This page tracks a search for the biaxial strain in the (0001) plane that brings the mean nearest-neighbour distance of SiSn (P6_3mc) to 2.578 Å within 0.001 Å, with each run done in the unnamed plane-wave code at the PBEsol level. The settings open to us are -1.5, -1, -0.5 and 0 %, and no runs are possible in between.

A first run at -1.5 % comes out at 2.570 Å.

Our current value is too low. Physics points the way here: stretching a crystal usually moves its atoms apart. Following that, we moved to -1 % and obtained 2.578 Å.

With that, the result sits within the tolerance of the target, and the search closes after two runs.